Goal: find the biaxial strain in the (001) plane at which the volume per atom of GeS2 (I-42d) reaches 24.06 Å³, within 0.06 Å³. Calculated with r2SCAN in the unnamed plane-wave code. Settings are limited to -1.5, 0, +1.5 and +3 %. Other values cannot be run.

Initial setting 0 %. Got 24.23 Å³. Value too high at this point. Stretching a crystal usually gives it more volume, so we try −1.5 % next. The run gives 23.91 Å³. None of the settings gives a result within the tolerance. The target, 24.06 Å³, lies between the results of the neighbours −1.5 % and 0 %. −1.5 % is nearest, with 23.91 Å³. A straight line between them gives about −0.8 % at the target.